For MgZnSnO4 (Imma), we seek the pressure that yields a minimum direct gap of 1.500 eV to within 0.007 eV, by means of PBEsol calculations in ABINIT. The settings considered here are limited to 0, 1.5, 3 and 6 GPa.

The first calculation, at 0 GPa, gives 1.452 eV.

The starting setting lay at the end of the available range and produced a value that was too low. Only settings on one side are thus admissible, and 3 GPa, tested next, gives 1.519 eV.

The last two runs, joined by a straight line, indicate a setting of about 2.1 GPa. The nearest available choice is 1.5 GPa, returning 1.486 eV.

The target of 1.500 eV lies between the results for the adjacent settings 1.5 GPa and 3 GPa, yet neither falls within the tolerance. The closer of the two is 1.5 GPa, at 1.486 eV, and linear interpolation places the target at approximately 2.1 GPa.